We look among 9 crystals of four elements for one with a minimum direct gap of 2.471 eV, within 0.080 eV. The minimum direct gap is calculated for one candidate at a time, with PBE in ABINIT. The table lists the formation energy of each candidate, taken from earlier calculations.

| candidate | structure | formation energy (eV/atom) |
|---|---|---|
| K4LiAlF8 | C2/m | -3.026 |
| Be2GaN2Cl | P-6m2 | -0.427 |
| InBSbP | R3m | 0.120 |
| Sr3Ti2SnO9 | P4/mmm | -2.788 |
| MgZn2SeS2 | P3m1 | -0.972 |
| YSc6InN8 | Pmm2 | -1.582 |
| MgZn2CdS4 | Pm | -0.919 |
| KLiPdBr4 | Pmmm | -1.112 |
| AlBSbP | P3m1 | -0.083 |

For crystals of four elements, formation energy and minimum direct gap mostly move in opposite directions in earlier results. A higher formation energy therefore suggests a smaller minimum direct gap. We start with InBSbP. It gives 0.517 eV. Below the target, the search moves to a lower formation energy and takes KLiPdBr4 (-1.112 eV/atom). This gives 0.919 eV. Since this is too low, a crystal with a lower formation energy is taken next: Sr3Ti2SnO9, with a formation energy of -2.788 eV/atom, which gives 2.288 eV. By a straight line through the last two points, the target lies near a formation energy of -3.012 eV/atom. We take K4LiAlF8, with -3.026 eV/atom, and obtain 5.719 eV. The search ended without a match. The results so far and the search rule place the wanted formation energy between -3.026 eV/atom and -2.788 eV/atom. No untried candidate falls in that range. The closest result was that of Sr3Ti2SnO9, at 2.288 eV.